I looked for a crystal among 14 crystals that contain tin whose band gap is 0.564 eV, allowing 0.100 eV either way, using HSE06@PBE in GPAW on one candidate at a time. The geometries come from an earlier relaxation with PBEsol.

Below are the candidates with their known mean atomic mass.

<table>
<tr><th>candidate</th><th>structure</th><th>mean atomic mass (u)</th></tr>
<tr><td>ZrSnPb2O6</td><td>Pmm2</td><td>72</td></tr>
<tr><td>Sr3HfSn2O9</td><td>P4/mmm</td><td>55</td></tr>
<tr><td>RbLaSn2O6</td><td>P4/mmm</td><td>56</td></tr>
<tr><td>ZrSn3S8</td><td>R-3m</td><td>59</td></tr>
<tr><td>Zr2GeSnO8</td><td>Pmm2</td><td>42</td></tr>
<tr><td>Na2CaSnO4</td><td>C2/m</td><td>34</td></tr>
<tr><td>SrSnO3</td><td>R-3</td><td>51</td></tr>
<tr><td>SiSn</td><td>R-3m</td><td>73</td></tr>
<tr><td>Ge2SnTe2Se</td><td>P1</td><td>100</td></tr>
<tr><td>Ba3MgSn4O12</td><td>Pmm2</td><td>55</td></tr>
<tr><td>Sr2ZrSnO6</td><td>P4mm</td><td>48</td></tr>
<tr><td>Zr2HfSnO8</td><td>Amm2</td><td>51</td></tr>
<tr><td>Si6Ge7Sn</td><td>C2</td><td>57</td></tr>
<tr><td>Si4SnC5</td><td>I-4</td><td>29</td></tr>
</table>

I rely on a trend seen in earlier results for crystals that contain tin: those with a higher mean atomic mass mostly have a smaller band gap.

Starting with Si4SnC5, I obtain a band gap of 2.496 eV.

The result is too high. Next is Sr3HfSn2O9, whose mean atomic mass is higher at 55 u, and it gives 3.725 eV.

Against the rule of thumb, Sr3HfSn2O9 takes the value further from the target. So the mean atomic mass is not the only factor, and the search continues. To bring the value down I go to a higher mean atomic mass: Ge2SnTe2Se at 100 u gives 0.511 eV.

So this is the one, found after three runs.